The question addressed is which of 9 crystals that contain selenium has an effective hole mass of 0.61 mₑ, within 0.02 mₑ. The effective hole mass is calculated one candidate at a time with rev-vdW-DF2 in VASP 6.6.1.

The following table lists the band gap of the candidates, taken from earlier calculations.

| candidate | band gap (eV) |
|---|---|
| MgPbSeS (P6_3mc) | 1.302 |
| AlSiSe (R-3m) | 1.125 |
| ScSbSe3 (R3m) | 0.832 |
| Ga5In3Se6S2 (P3m1) | 0.562 |
| Ge2SeS (P2_1/c) | 0.869 |
| Al4Se3S (Cm) | 1.204 |
| W2TeSe3 (C2/m) | 0.812 |
| In4Se3S (Cm) | 0.298 |
| GaInSeS (R3m) | 0.481 |

Among crystals that contain selenium, a larger band gap has mostly been found together with a larger effective hole mass in earlier results. The choice of the next candidate is guided by this.

A first calculation was made for GaInSeS, giving 0.19 mₑ.

To bring the result up, a candidate with a larger band gap is needed. The next calculation is for Ge2SeS, with a band gap of 0.869 eV, and gives 0.59 mₑ.

The result matches the target, 0.61 mₑ, and this crystal is accepted. The search is completed after two runs.